Target: an ionisation energy of 5.14 eV, within 0.10 eV. Candidates: 12 films that contain aluminium. Method: PBEsol in GPAW, one calculation at a time. We start from known values. Earlier calculations give the following mean nearest-neighbour distance for the candidates:

```
candidate	crystal structure	film	mean nearest-neighbour distance (Å)
SrAl2GaAs(11-20)	P3m1	8.5 Å	2.6566
AlAgSeS(010)	Cc	4.1 Å	2.3411
AlInSbAs(11-20)	R3m	8.7 Å	2.5440
Al2S3(10-11)	R-3c	7.5 Å	2.3460
Al5As2P3(100)	Imm2	7.9 Å	2.3612
AlCuO2(11-20)	P6_3/mmc	5.7 Å	1.8167
AlAs(110)	–	14 Å, As at the surface	2.4470
AlN(001)	rock salt	4.0 Å	2.0295
LiAlBr4(100)	Cmmm	8.4 Å	2.4155
Al5InP6(010)	Cm	11.7 Å	2.3627
AlGaBi2(11-20)	P3m1	8.9 Å	2.7208
TaAlO4(100)	C2/m	11.6 Å	1.8689
```

In films that contain aluminium, the ionisation energy is mostly lower where the mean nearest-neighbour distance is larger. Earlier results show this, and we use it to choose. AlGaBi2(11-20) is calculated first. It gives 4.49 eV. The result is below the target. So the next pick is AlInSbAs(11-20), with a smaller mean nearest-neighbour distance of 2.5440 Å. It gives 4.96 eV. By a linear estimate the target lies at a mean nearest-neighbour distance near 2.4763 Å. Among those left, AlAs(110) is closest (2.4470 Å). Its result: 5.35 eV. Summary of the search. Expected range of the mean nearest-neighbour distance: 2.4470 Å to 2.5440 Å. Untried candidates in that range: none. Closest result: AlInSbAs(11-20), with 4.96 eV. The search ends without finding the wanted crystal.